### Searching among crystals that contain indium for a given elastic constant C11

The goal is a crystal with an elastic constant C11 of 228.30 GPa, within 10.00 GPa, from among 14 crystals that contain indium. Each candidate is computed separately using SevenNet-l3i5 in SevenNet.

Values of the formation energy from earlier calculations are given below for all candidates.

| candidate | formation energy (eV/atom) |
|---|---|
| Ga2InBiO6 (P-3m1) | -1.56 |
| ZnIn2SiO6 (R-3) | -1.75 |
| In2Cu9Au (P3m1) | 0.17 |
| AlInO2 (R-3m) | -1.97 |
| ZnIn2GeO6 (R-3) | -1.48 |
| InAg2BS4 (I-4) | -0.33 |
| ScZn2InO5 (P6_3/mmc) | -2.01 |
| In2CO (P-6m2) | -0.19 |
| Y2Sc3InN6 (P3m1) | -1.48 |
| GaInBiAs (P3m1) | -0.03 |
| AlInO3 (R3c) | -2.23 |
| AlGa4InP6 (P3m1) | -0.40 |
| AlInAu (half-Heusler) | -0.27 |
| ZnIn2SnO6 (R-3) | -1.47 |

The choice is guided by earlier results for crystals that contain indium. In these, a higher formation energy mostly accompanies a lower elastic constant C11.

1. The first candidate is ZnIn2SiO6. Its elastic constant C11 comes out as 281.14 GPa.
2. Since the value is too high, the search moves to a higher formation energy. ZnIn2SnO6, with -1.47 eV/atom, gives 227.49 GPa.

This crystal is the one sought, and the search ends.